At which pressure does the mean nearest-neighbour distance of LaV2AgO6 (P4/mmm) reach 2.0593 Å, within 0.0010 Å? Calculations with PBE in Quantum ESPRESSO are used to answer this question. Within this study, a crystal can be computed at 0, 2, 4 and 8 GPa only.

Starting at 2 GPa gives a value of 2.0565 Å. It is well established that pressure usually brings the atoms closer together. As the current result was too low, the setting 0 GPa was the sensible next choice, and it returned 2.0635 Å. This search finds no suitable setting. The results for the neighbouring settings 0 GPa and 2 GPa enclose 2.0593 Å, though neither comes within the tolerance. The nearer result belongs to 2 GPa, at 2.0565 Å, and a linear interpolation between the pair meets the target at about 1.2 GPa.